Among 10 crystals of space group Pa-3, we want one with a bulk modulus of 64 GPa, give or take 1 GPa. The calculations use LDA in CP2K 2026.2 and treat one candidate per run. For each candidate, the volume per atom is already available from earlier calculations. The values are as follows.

| candidate | volume per atom (Å³) |
|---|---|
| GaAs | 20.40 |
| GeS2 | 17.19 |
| CdSe2 | 23.56 |
| AlSb | 25.87 |
| ZrSe2 | 23.11 |
| SnO2 | 10.77 |
| ZnSe2 | 19.87 |
| AlAs | 20.45 |
| HgSe2 | 24.44 |
| InAs | 25.06 |

Earlier results for crystals of space group Pa-3 show that those with a larger volume per atom mostly have a lower bulk modulus. This guides which candidate to try next.

First up is AlAs, with a result of 74 GPa. Too high, so we choose a larger volume per atom. The next candidate is ZrSe2 (23.11 Å³), which gives 94 GPa. The result for ZrSe2 moved away from the target, against the rule of thumb, so the volume per atom is not all that counts. The search goes on. Since the value is too high, we pick InAs, whose volume per atom is larger at 25.06 Å³. The calculation gives 59 GPa. Fitting a straight line to the last two results places the target at a volume per atom of about 24.78 Å³. HgSe2, at 24.44 Å³, is the closest of those left, and its result is 60 GPa. That is too low, so the next candidate has a smaller volume per atom: CdSe2, with 23.56 Å³. It gives 64 GPa. This is the crystal the search was looking for.